The goal is a band gap of 0.48 eV, within 0.10 eV, among 13 crystals of space group I-42m. Each candidate is calculated in turn, using r2SCAN in the unnamed code.

From earlier calculations, the formation energy of every candidate is already known:

```
candidate   formation energy (eV/atom)
Cu2HgGeTe4                      -0.148
Be3HgO4                         -2.032
MgAg2SnSe4                      -0.580
LaScGa2O6                       -2.812
TiCu2HgTe4                      -0.313
MgCd2HgS4                       -0.883
Cu2HgPbTe4                      -0.156
AlAgHg2Se4                      -0.493
Ga2InCuTe4                      -0.193
Cu2HgSnTe4                      -0.191
LuScAl2O6                       -3.456
Zn2GaAgTe4                      -0.448
NaZn2AlTe4                      -0.650
```

For crystals of space group I-42m, earlier results mostly pair a higher formation energy with a smaller band gap. Candidates are picked with this in mind.

Starting from LaScGa2O6, the calculated band gap is 3.61 eV. With the result too high, we turn to Cu2HgGeTe4, which has a higher formation energy (-0.148 eV/atom). Result: 0.00 eV. The linear estimate from the last two results is a formation energy of about -0.502 eV/atom. AlAgHg2Se4, with -0.493 eV/atom, is nearest among those left and gives 0.43 eV. The search is therefore over: this crystal meets 0.48 eV.